## Search over pressure for a given density in Pd2Se3S (Pc)

The aim is to find the pressure at which the density of Pd2Se3S (Pc) comes to 7.012 g/cm³, within 0.030 g/cm³, using rev-vdW-DF2 calculations in VASP. Calculations can be carried out only at the following settings: 0, 1, 2 and 3 GPa.

Starting at 0 GPa, the result is 6.467 g/cm³. It is known that pressure raises the density. With the current value too low, the search moves to 1 GPa, and the run returns 6.654 g/cm³. The last two runs, joined by a straight line, put the target near 2.9 GPa. 3 GPa is the closest available setting and gives 7.065 g/cm³. Between 1 GPa and 3 GPa the target is crossed, so a run at 2 GPa follows, giving 6.998 g/cm³. That result lies within the tolerance, so the search stops here after four runs.